Among 14 films that contain sulfur, we looked for one with an ionisation energy of 7.647 eV, within 0.100 eV. The ionisation energy was calculated with HSE06 in the unnamed code, candidate by candidate. Before these calculations, the structures were relaxed with PBEsol. We started from earlier results. The table gives the band gap for each candidate.

| candidate | crystal structure | film | band gap (eV) |
|---|---|---|---|
| Ti2SO3(001) | – | 9 Å, S at the surface | 3.166 |
| Zr2Ge4SO11(10-11) | – | 12 Å, S at the surface | 3.843 |
| MgZn4Se4S(11-20) | R3m | 8.0 Å | 3.218 |
| PbS(110) | rock salt | 18.8 Å | 0.561 |
| Cd5TeSeS3(11-20) | R3m | 8.5 Å | 2.274 |
| Hf2SO3(110) | – | 11 Å, S at the surface | 0.547 |
| Hg3SeS2(010) | Cm | 6.3 Å | 1.634 |
| Cd4Se3S(010) | Cm | 10.6 Å | 2.424 |
| ZnHgSeS(11-20) | P3m1 | 6.1 Å | 2.514 |
| Hg5Ge3Pb2S5(11-20) | – | 9 Å, Pb at the surface | 0.888 |
| Hg5Si2Ge3S5(11-20) | – | 9 Å, Si at the surface | 0.872 |
| Ba2CuP2S2O6(001) | – | 13 Å, S at the surface | 1.349 |
| In2CuAgS4(100) | I-4 | 14.0 Å | 1.749 |
| La5Bi5S2O18(001) | – | 10 Å, S at the surface | 1.245 |

Earlier results for films that contain sulfur showed a pattern. Those with a larger band gap mostly had a higher ionisation energy. This guided the choice.

1. The first candidate was Hg5Si2Ge3S5(11-20). Its ionisation energy came out as 5.425 eV.
2. Below the target. A crystal with a larger band gap was needed. We took Ti2SO3(001) (3.166 eV), which gave 7.946 eV.
3. The result was above the target. We chose ZnHgSeS(11-20), whose band gap was smaller at 2.514 eV. It gave 6.334 eV.

The search ended without a match. The results so far and the search rule put the wanted band gap between 2.514 eV and 3.166 eV. No untried candidate lay in that range. The closest result was that of Ti2SO3(001), at 7.946 eV.